Finding the biaxial strain in the (0001) plane at which InSe (R3m) reaches a target mean nearest-neighbour distance

The question addressed here is the biaxial strain in the (0001) plane needed for the mean nearest-neighbour distance of InSe (R3m) to reach 2.654 Å within 0.001 Å. It is answered by PET-OMat-S+D3(BJ) calculations run in UPET. Calculations are available only at -3, -2, -1 and 0 %.

A first calculation at −3 % yields 2.637 Å. It is known that stretching a crystal usually moves its atoms apart. Given a result that is too low, the search continued with −2 %, which gave 2.646 Å. A straight line through the last two runs reaches the target at about −1.1 %. The nearest available setting is −1 %, which gives 2.654 Å. The result is close enough to 2.654 Å to lie within the tolerance, so the search stops here.